Finding the strain along [1-100] under uniaxial stress at which MoS2 (P6_3/mmc) has the desired density

Calculations with vdW-DF-cx, run in SIESTA, are used to find the strain along [1-100] under uniaxial stress that gives MoS2 (P6_3/mmc) a density of 5.105 g/cm³ within 0.005 g/cm³. Calculations are possible at -3, -2, -1 and 0 % and at no other settings.

The initial run at -3 % gives a value of 5.132 g/cm³.
As stretching a crystal usually lowers its density, and the present result is too high, the setting -2 % lies on the appropriate side. Its run gives 5.102 g/cm³.
This is within the tolerance, and the search ends here.